Search over pressure for a target mean nearest-neighbour distance in CuAu2Sn (Heusler)

The aim here is to find the pressure at which the mean nearest-neighbour distance of CuAu2Sn (Heusler) reaches 2.822 Å within 0.003 Å, using PET-OMat-S calculations in UPET 0.3.1. Runs are available at 0, 2, 4 and 6 GPa and at no other settings, which means the setting in question can only be one of these.

Starting at 0 GPa, the calculation gives 2.873 Å.
It is known that pressure usually brings the atoms closer together. With the current value too high, this pointed the search toward 2 GPa, and the run there gave 2.854 Å.
Drawing a straight line through the two most recent points puts the target at roughly 5.4 GPa, and the run at 6 GPa, the nearest available setting, yields 2.820 Å.
The result is within the tolerance of the target, which concludes the search.